At which biaxial strain in the (0001) plane does the band gap of MgCdGeSnO6 (R3) come to 1.4 eV, within 0.1 eV? This is determined with optB88-vdW in VASP 6.6.1. All calculations were performed on structures relaxed with r2SCAN. No settings other than -3, -1.5, 0, +1.5 and +3 % were considered in the runs.

A first run at -3 % gives 1.9 eV. The first run was made at the extreme setting and gave a value that is too high, so only settings on one side remain. The next run, at -1.5 %, gives 1.8 eV.

A linear estimate from the last two runs places the target at about +4.5 %, so the nearest available setting, +3 %, is used. It gives 1.4 eV. This result lies within the tolerance, so no further runs are made.